We search 9 crystals of two elements for a band gap of 3.4 eV. The tolerance is 0.2 eV. Candidates are calculated one at a time with TM in VASP 6.6.1. These calculations use structures that were relaxed with HSE06.

The candidates and their known mean atomic mass:

\begin{tabular}{lrr}
\hline
candidate & structure & mean atomic mass (u) \\
\hline
Sn2Te5 & C2/m & 125.1 \\
CaO2 & C2/c & 24.0 \\
SiO2 & C222\_1 & 20.0 \\
ZnS & zinc blende & 48.7 \\
Ga2O3 & Pbcn & 37.5 \\
ZnSe & zinc blende & 72.2 \\
HfO2 & P2\_1/c & 70.2 \\
MgF2 & rutile & 20.8 \\
Ta2O5 & C2/c & 63.1 \\
\hline
\end{tabular}

The trend holds within crystals of two elements. Earlier results link a higher mean atomic mass to a smaller band gap in most cases. So the mean atomic mass guides the choice.

First candidate: ZnSe, with a band gap of 1.5 eV.

Below the target, so we move to a lower mean atomic mass. Ga2O3 (37.5 u) yields 2.7 eV.

The result is too low. CaO2 has a lower mean atomic mass, namely 24.0 u. It comes out at 3.5 eV.

This is the crystal we wanted. No further candidates are needed.